We search 15 crystals that contain tungsten for a minimum direct gap of 1.10 eV, within 0.02 eV. Each candidate is calculated in turn with PBE+D3(BJ) in GPAW. Known values of the mean atomic mass for all candidates:

```
candidate        mean atomic mass (u)
WMo3Se2S6 (Pm)                     68
W2Se3S (C2/m)                     106
W3MoSe3S5 (Cm)                     87
WTeSe (Pm)                        130
W3MoSe5S3 (Cm)                     95
WMo3Se4S4 (R3m)                    76
WMoTe4 (Cm)                       132
WMoO4 (Cm)                         57
W4Se5S3 (Pm)                      102
WMo3TeS7 (P3m1)                    69
W2SeS3 (Pmm2)                      90
W2TeS3 (P-3m1)                     99
WMo3Se4S4 (Pm)                     76
WMoSe4 (Pmma)                      99
W2TeSe3 (C2/m)                    122
```

Earlier data on crystals that contain tungsten show a trend. A higher mean atomic mass mostly comes with a smaller minimum direct gap.

WMoTe4 is calculated first. The minimum direct gap is 0.95 eV. The value is below the target, so we pick a lower mean atomic mass. W2Se3S has 106 u and gives 1.28 eV. A linear estimate from the last two results gives a mean atomic mass of about 120 u. The closest remaining candidate is W2TeSe3 (122 u), which gives 1.10 eV. This meets the target of 1.10 eV. The search ends here.